### Biaxial strain in the (0001) plane and the band gap of SiO2 (P3_121)

Calculations with r2SCAN in VASP 6.6.1 were used to find at which biaxial strain in the (0001) plane the band gap of SiO2 (P3_121) came to 6.56 eV, within 0.01 eV. The structures used here had first been relaxed with PBEsol. The calculations could be set up only at the following settings: -1.5, 0, +1.5 and +3 %.

The starting point was 0 %, where the value came out as 6.46 eV.

The value was below the target. With only one run the direction was unknown, so a second run followed at +1.5 %, giving 6.37 eV.

The straight line through the two latest points met the target at about -1.7 %. At -1.5 %, the nearest available setting, the result was 6.56 eV.

The result matched the target of 6.56 eV within the tolerance, and no further runs were made.